**Finding the strain along [0001] under uniaxial stress that gives Ti4NbN5 (R-3m) a chosen density**

Calculations with LDA in VASP seek the strain along [0001] under uniaxial stress at which the density of Ti4NbN5 (R-3m) equals 6.249 g/cm³, within 0.006 g/cm³. Runs can be made at -1.5, 0, +1.5 and +3 % only.

The search starts at 0 %. This gives 6.289 g/cm³. The last result was too high. In general, stretching a crystal usually lowers its density. This led to +1.5 % as the next setting, with a result of 6.250 g/cm³. The value is within the tolerance of the target, so the search stopped.